### Setting the share of As replaced by Sb to reach a wanted lattice parameter a for Ga2In2As3P (Pmm2)

In this exercise we ask at which share of As replaced by Sb the lattice parameter a of Ga2In2As3P (Pmm2) reaches 4.3557 Å, within 0.0100 Å. We answer it with PBE calculations in VASP 6.6.1. Keep in mind that results can be obtained for 0, 16.7, 50, 83.3 and 100 % only, so those are the settings we can check.

Run one is at 0 % and yields 4.1605 Å.
We began at one end of the range and got a value below the target. The search can only continue in one direction now. Trying 16.7 % gives 4.2102 Å.
Drawing a straight line through the last two points, we expect the target near 66 %. We run the closest setting, 50 %, and get 4.2813 Å.
The last two runs define a straight line that meets the target at around 85 %. At 83.3 %, the closest setting, we get 4.3529 Å.
This meets the target of 4.3557 Å within the tolerance, which took four runs in all.

To keep track of the steps, the following table gives each run in turn, starting with the first.

| share replaced (%) | a (Å) |
|---|---|
| 0 | 4.1605 |
| 16.7 | 4.2102 |
| 50 | 4.2813 |
| 83.3 | 4.3529 |